Exercise: matching an effective hole mass within a set of crystals that contain carbon

Problem: which of 9 crystals that contain carbon has an effective hole mass of 2.54 mₑ, within 0.08 mₑ? The effective hole mass is calculated for one candidate at a time with LDA in GPAW. The crystal structures used here had previously been relaxed with PBEsol. From earlier calculations we already have the minimum direct gap for every candidate:

| candidate | minimum direct gap (eV) |
|---|---|
| Si4SnC5 (P3m1) | 2.383 |
| SiCO4 (P2_1) | 6.251 |
| GeC3O8 (C2) | 4.143 |
| NaCNO (R3m) | 4.358 |
| Si4SnC5 (Imm2) | 0.986 |
| AgCNO (R3m) | 1.598 |
| Si2CO6 (C2) | 6.333 |
| VInC2 (R3m) | 1.170 |
| Mg4CI4 (I4/mmm) | 0.602 |

Since earlier results for crystals that contain carbon show that a larger minimum direct gap mostly comes with a larger effective hole mass, the minimum direct gap serves as a guide.

The first candidate is Mg4CI4, whose effective hole mass comes out as 0.51 mₑ.

As the value falls short of the target, the next candidate should have a larger minimum direct gap. This is Si2CO6, at 6.333 eV, which gives 2.58 mₑ.

That result matches the target of 2.54 mₑ, and the search stops after two runs.